**Finding a crystal with a given band gap among crystals that contain magnesium**

Among 14 crystals that contain magnesium, the one with a band gap of 5.778 eV is to be found, to within 0.200 eV. The candidates are calculated one at a time in GPAW with HSE06@PBE. The crystal structures used here had been relaxed beforehand with a different method, r2SCAN. The following table lists the mean atomic mass of each candidate, which is already known.

| candidate | mean atomic mass (u) |
|---|---|
| Mg3ZnBe2Cd2S8 (P2) | 39.9 |
| Mg4SiGeO8 (P3m1) | 23.3 |
| Mg3P2 (Pn-3m) | 27.0 |
| Mg4Zn3O7 (C2/m) | 29.0 |
| Mg3TeC (Pm-3m) | 42.5 |
| Mg3CdSe4 (Cm) | 62.7 |
| BaMgC2O6 (R-3m) | 28.2 |
| MgZn5Al4N8 (C2) | 31.7 |
| Mg2GaAgSe2S2 (Pmn2_1) | 56.0 |
| MgCd2Te2Se (P3m1) | 97.2 |
| Mg4Ta2O9 (P-3c1) | 40.2 |
| Mg4Se3S5 (P1) | 41.2 |
| Mg2GaIn3O8 (R-3m) | 42.2 |
| MgSiN2 (Pna2_1) | 20.1 |

For crystals that contain magnesium, the mean atomic mass and the band gap have mostly moved in opposite directions in earlier results: a higher mean atomic mass went with a smaller band gap. The next candidate is chosen on this basis. The calculation is first made for MgCd2Te2Se, giving 1.557 eV. This result is too low, so a crystal with a lower mean atomic mass is chosen next: Mg2GaAgSe2S2, whose mean atomic mass is 56.0 u. It gives 2.900 eV. A lower mean atomic mass should bring the value up, so Mg4SiGeO8 is chosen, with 23.3 u. Its result is 5.914 eV. This result lies within the tolerance, and the search among the crystals is stopped here after three runs.